## Choosing the biaxial strain in the (110) plane to tune the in-plane stress of SiC (zinc blende)

We searched for the biaxial strain in the (110) plane that brings the in-plane stress of SiC (zinc blende) to -7.431 GPa within 1.000 GPa, using Vashishta in LAMMPS 22 Jul 2025. Runs are available only at -3, -1.5, +1.5 and +3 %.

First result: 12.117 GPa, at +3 %.

With the value too high and given that more stretching needs more tensile stress, the search continues at -1.5 %: -6.916 GPa. That is within tolerance, so no further run is needed. The search took two runs.